## Which of the crystals that contain zinc has the Young's modulus we want

Let's search 10 crystals that contain zinc for one whose Young's modulus comes to 83.73 GPa, within 7.00 GPa, calculating one candidate at a time with SevenNet-l3i5 in SevenNet.

Earlier calculations have the formation energy for all the candidates, listed below.

\begin{tabular}{lrr}
\hline
candidate & structure & formation energy (eV/atom) \\
\hline
Mg3ZnGe4O12 & C2 & -1.9949 \\
ZnPb3S4 & Pm-3m & -0.4243 \\
Mg2ZnAl2Si3N8 & Pm & -1.0340 \\
Na2ZnTe2 & P2\_1/c & -0.7557 \\
ZnSnO3 & C2/m & -1.5059 \\
CaZnCdO3 & P3m1 & -1.6980 \\
Li2Zn2AgAu & P-6m2 & -0.3083 \\
MgZn3Se4 & Pm-3m & -0.6090 \\
ZnIn2O4 & spinel & -1.5199 \\
ScZnAlO4 & Imma & -2.7211 \\
\hline
\end{tabular}

Going by earlier results for crystals that contain zinc, those whose formation energy is higher mostly have a Young's modulus that is lower. That steers the next pick. First up is Li2Zn2AgAu, at 33.75 GPa. This undershoots. The search turns to Na2ZnTe2, whose formation energy is lower at -0.7557 eV/atom. The result is 19.83 GPa. So Na2ZnTe2 is a step the wrong way, which tells us there's more to this than the formation energy. To bring the value up, we choose a crystal with a lower formation energy, namely ZnSnO3 (-1.5059 eV/atom). The result is 80.57 GPa. So this is the crystal we were looking for.